Take KBr (rock salt). We change its share of K replaced by Rb until the mean nearest-neighbour distance is 3.39 Å, within 0.01 Å. The calculations are PBEsol, done in Quantum ESPRESSO. There are runs at 0, 25, 50, 75 and 100 %. Those are the only settings we can use.

At 50 %, the first run gives 3.35 Å. That is too low. One run does not tell us which way to go, so we try 25 %. It gives 3.31 Å. Draw a straight line through the last two runs. It hits the target at about 75 %. The nearest setting we can use is 75 %, and it gives 3.39 Å. That result falls inside the tolerance. The search ends here, with three runs in total.